## Finding the biaxial strain in the (100) plane that gives LuAgS2 (I4_1/amd) a target mean nearest-neighbour distance

Calculations with r2SCAN in the unnamed plane-wave code are used to find out at which biaxial strain in the (100) plane the mean nearest-neighbour distance of LuAgS2 (I4_1/amd) equals 2.6673 Å, to within 0.0020 Å. No run can be made at settings other than -1.6, -0.8, 0, +0.8 and +1.6 %.

The first run, at 0 %, gives 2.6774 Å.

A result that is too high can be corrected with a known relation, namely that stretching a crystal usually moves its atoms apart. Following it, the search continues at -1.6 %, which gives 2.6502 Å.

A straight line through the last two runs reaches the target at about -0.59 %. The nearest available setting is -0.8 %, which gives 2.6662 Å.

That is close enough to the target of 2.6673 Å, and the search stops after three runs.